The biaxial strain in the (0001) plane is varied until the density of Sr3LiIrO6 (R-3c) equals 6.21 g/cm³ to within 0.01 g/cm³. Each run is a calculation with PBEsol in VASP. The set of admissible settings is restricted to -0.5, 0, +0.5 and +1 %.

A first calculation is carried out at 0 %. It gives 6.30 g/cm³. At this stage the result is too high. It is known that stretching a crystal usually lowers its density. The search therefore moves to +0.5 %, where the calculated value is 6.26 g/cm³. On a linear estimate from the last two runs, the target lies near +1.12 %. The closest setting available is +1 %, and the result there is 6.21 g/cm³. The result matches the target within the tolerance, and the workflow stops after three runs.